### Which biaxial strain in the (001) plane gives ZrCu (CsCl type) the strain normal to the plane we want?

The goal is to find the biaxial strain in the (001) plane that brings the strain normal to the plane of ZrCu (CsCl type) to -1.9 %, with a tolerance of 0.2 %. Each run is an LDA calculation in VASP 6.6.1. In this exercise, calculations are limited to -1.5, -0.75, +0.75 and +1.5 %.

The calculation at -1.5 % comes out at 2.7 %.

The current value is too high. We know that a crystal that is stretched in a plane usually gets thinner across it. That points to -0.75 % as the next setting, and it gives 1.4 %.

The linear estimate from the last two runs is about +1.15 %. Of the available settings, +1.5 % is nearest. It gives -2.6 %.

The target lies between the results at -0.75 % and +1.5 %, so the next run is at +0.75 %, between the two. It gives -1.4 %.

The target of -1.9 % sits between the results for +0.75 % and +1.5 %, but no setting lies between these two, and neither result is within the tolerance. The closest is +0.75 %, with -1.4 %. A straight line through both results hits the target at about +1.06 %.